The aim is to find the share of N replaced by S at which the lattice parameter b of Ta3NbN4 (Cmm2) reaches 5.9322 Å, within 0.0100 Å. Calculations with PET-MAD-S 1.6+D3(BJ) in UPET 0.3.1 answer this. The set of possible settings was limited to 0, 6.25, 12.5 and 25 %.

At 6.25 %, the calculation yields 5.9124 Å. This undershoots the target. To learn which way to move, we try 25 %. The result is 6.0269 Å. The runs at 6.25 % and 25 % lie on opposite sides of the target. The next setting, 12.5 %, lies between them. It yields 5.9604 Å. No setting meets the target of 5.9322 Å. The neighbouring settings 6.25 % and 12.5 % give results on either side of it, but neither lies within the tolerance. The closer of the two is 6.25 %, with 5.9124 Å. A straight line between the two results reaches the target at about 8.8 %.

The runs described above are summarised here in the order in which they were performed.

```
share replaced (%)   b (Å)
6.25                5.9124
25                  6.0269
12.5                5.9604
```